At which share of S replaced by Se does the mean nearest-neighbour distance of MgS (rock salt) reach 2.7244 Å, within 0.0070 Å? I answered this with PBEsol calculations in VASP. I have 0, 62.5, 75 and 100 % to choose from when setting up runs, and nothing in between.

First run: 0 %, result 2.5892 Å.

Since the starting setting was already an extreme one and the result was too low, I could only move in one direction. The next run, with 75 %, gives 2.6922 Å.

Drawing a straight line through the last two results puts the target near 98 %. So next is 100 %, giving 2.7237 Å.

This meets the target of 2.7244 Å within the tolerance, and I stopped after three runs.